The search covers 9 crystals of space group P-42m. Target: a mean nearest-neighbour distance of 2.474 Å, within 0.020 Å. Each candidate is calculated in turn, with PBEsol in VASP.

The mean atomic mass of all candidates is already at hand:

| candidate | mean atomic mass (u) |
|---|---|
| In4SbAsP2 | 89.7 |
| ZnIn2Se4 | 87.3 |
| Ga5CuTe8 | 102.4 |
| Ga4Sb2AsP | 78.5 |
| Hg4TeSe2S | 140.0 |
| Co8SiN | 51.4 |
| Si5Sn2Pb | 73.1 |
| Y2TiAlN4 | 38.6 |
| CaCdCu4Sn2S8 | 56.3 |

Earlier results for crystals of space group P-42m show a trend. Those with a higher mean atomic mass mostly have a larger mean nearest-neighbour distance. This guides the choice.

The opening candidate, In4SbAsP2, yields 2.611 Å.

That is too high. The next candidate has a lower mean atomic mass: Si5Sn2Pb, at 73.1 u. It gives 2.478 Å.

The result matches 2.474 Å. This crystal is the answer.